**Setting the volume per atom of WC (P-6m2) through the isotropic strain**

Calculations with PBEsol, carried out in the unnamed plane-wave code, are used to find the isotropic strain at which WC (P-6m2) has a volume per atom of 10.74 Å³, to within 0.06 Å³. At settings other than -3, -2.5, -1.5, -1, -0.5, 0, +0.5, +1.5, +2, +2.5 and +3 %, no runs could be done.

The first run, at 0 %, gives 10.29 Å³. The current result is too low, and a stretched lattice has more volume per atom. This fixes the side on which the next setting is chosen. At +2 % the calculation gives 10.92 Å³. Drawing a straight line through the two most recent results gives an estimate of about +1.43 %. At the nearest available setting, +1.5 %, the value is 10.76 Å³. The deviation from the target is now within the tolerance, and the search is concluded.